For CuSn4 (Ccce), we search for the biaxial strain in the (001) plane that brings the volume per atom to 24.030 Å³, within 0.050 Å³. Each run uses PBE in GPAW. The available runs use -2, -1, 0, +1 and +2 %, and nothing lies in between.

The first run, at -1 %, gives 24.206 Å³. The current result is too high. Since stretching a crystal usually gives it more volume, the next run moves to -2 %, which gives 24.000 Å³. With this value inside the tolerance, no further run is needed.